Search over pressure for a target static permittivity of V2O5 (Pmmn)

Runs with PBE+D3(BJ) in the unnamed plane-wave code were carried out on V2O5 (Pmmn) to find the pressure that gives a static permittivity of 19.34, within 0.07. Calculations can be carried out only at the following settings: 0, 0.5, 1 and 2 GPa.

A first run was made at 0 GPa, giving 17.89. Since the first run, at an extreme setting, gave a value that was too low, the settings on one side only are left. The next run is made with 1 GPa, giving 18.73. The linear estimate based on the last two runs is about 1.73 GPa. Since 2 GPa is the nearest available setting, it was chosen, giving 19.34. This agrees with the target of 19.34 within the tolerance. The search is therefore completed, after three runs.